**Which of the crystals that contain silicon has the wanted minimum direct gap**

This entry searches 11 crystals that contain silicon for one whose minimum direct gap is 1.671 eV to within 0.100 eV. Candidates are calculated one after another with PBE+U, using SIESTA. For each candidate the volume per atom is already known from earlier calculations, and these values are collected in the following table.

| candidate | structure | volume per atom (Å³) |
|---|---|---|
| Si2GeO6 | C2 | 12.962 |
| ZrSi3O8 | P3m1 | 20.448 |
| ZrSiO4 | F-43m | 23.945 |
| Si2GeSnO8 | Immm | 9.756 |
| TiSiO4 | F-43m | 21.352 |
| HfSiO4 | F-43m | 23.561 |
| SiGeO4 | F-43m | 19.697 |
| TiSiO4 | Cmcm | 11.311 |
| SiCO4 | I-4 | 10.417 |
| TiSiO4 | Cmmm | 9.516 |
| SnSiO4 | F-43m | 23.472 |

Within crystals that contain silicon, previous results suggest that a larger volume per atom usually comes with a larger minimum direct gap, so the volume per atom serves as a guide. The crystal SiCO4 comes first, and its minimum direct gap turns out to be 7.515 eV. That is too high, so a crystal with a smaller volume per atom is chosen next: TiSiO4 (Cmmm), whose volume per atom is 9.516 Å³. It gives 1.397 eV. A straight line through the last two results puts the target at a volume per atom of about 9.556 Å³. Of the candidates left, Si2GeSnO8 comes nearest, at 9.756 Å³, and gives 1.639 eV. The crystal Si2GeSnO8 meets the target with 1.639 eV, after three runs.